Which of 9 crystals of space group I-4m2 that contain silicon has a Grüneisen parameter of 1.81, to within 0.06, is determined by calculating one candidate after another with PBEsol in VASP 6.6.1. The following table lists the Debye temperature of the candidates as determined in earlier calculations.

```
candidate	elastic Debye temperature (K)
SiGe5	382.2
NbNiRuSi2	474.0
Si5Ge	551.1
TiNiRuSi2	478.7
HfPdRuSi2	405.9
TiSi2C3	724.4
Si5C	674.6
Si5Sn	463.6
HfNiRuSi2	441.8
```

In earlier results for crystals of space group I-4m2 that contain silicon, the Debye temperature and the Grüneisen parameter mostly change in opposite directions. This relation, limited to crystals of space group I-4m2 that contain silicon, served as a guide in the search.

1. The calculation for Si5C, chosen as the first candidate, gives 0.23.
2. This result is too low, so a crystal with a lower Debye temperature is taken next: HfNiRuSi2, with a Debye temperature of 441.8 K. It gives 1.83.

As this value lies within the tolerance of the target, the search among the crystals was concluded with this candidate.